At which biaxial strain in the (001) plane does the band gap of Si3GeO8 (Immm) come to 3.65 eV, within 0.03 eV? I used PBEsol calculations in VASP to find out. Only the settings -1.5, -0.75, 0, +0.75 and +1.5 % are open to calculation here.

I started at -1.5 %, which gives 4.09 eV. The first run was at an extreme setting and gave a value that was too high. Only settings on one side of it remain, so I continued with 0 %, which gives 3.80 eV. A straight line through the two latest runs points to about +0.78 %. The nearest available setting is +0.75 %, where I obtained 3.65 eV. That result lies close enough to the target of 3.65 eV, and the search stops after three runs.

The following table repeats each run described above, in the sequence in which it was made.

| strain (%) | band gap (eV) |
|---|---|
| -1.5 | 4.09 |
| 0 | 3.80 |
| 0.75 | 3.65 |